**Setting share of Te replaced by Se so that CdTe (zinc blende) has the wanted maximum zone-centre vibration frequency**

We look for the share of Te replaced by Se that brings the maximum zone-centre vibration frequency of CdTe (zinc blende) to 181 cm⁻¹, within 2 cm⁻¹, calculating each setting with PET-OMAD-S in UPET. We can only run the calculations at 0, 25, 50, 75 and 100 %.

First setting: 50 %. Result: 173 cm⁻¹. Too low so far. To learn which way to move, we add a run at 0 %, which gives 148 cm⁻¹. A straight line through the last two runs reaches the target at about 66 %. The nearest available setting is 75 %, which gives 176 cm⁻¹. From the last two runs, a linear estimate points to 88 %. Rounding to the nearest available setting, we run at 100 % and obtain 181 cm⁻¹. This is within the tolerance, so the search ends here.

Below is the full list of runs, kept in the order in which they were done.

```
share replaced (%)  max. vibration at Γ (cm⁻¹)
50                                         173
0                                          148
75                                         176
100                                        181
```